Problem: at which strain along [1-100] under uniaxial stress does the mean nearest-neighbour distance of GeSb2Te4 (R-3m) reach 2.9800 Å, within 0.0009 Å? Calculations with MACE-MPA-0 in MACE answer this. At settings other than -2.25, -1.5, -0.75 and 0 %, no runs are possible.

Run one is made at -1.5 % and gives 2.9856 Å.
So far the result is too high, and stretching a crystal usually moves its atoms apart. This points to -2.25 % as the next setting. It gives 2.9803 Å.
That result is close enough to the target of 2.9800 Å, and the search stops after two runs.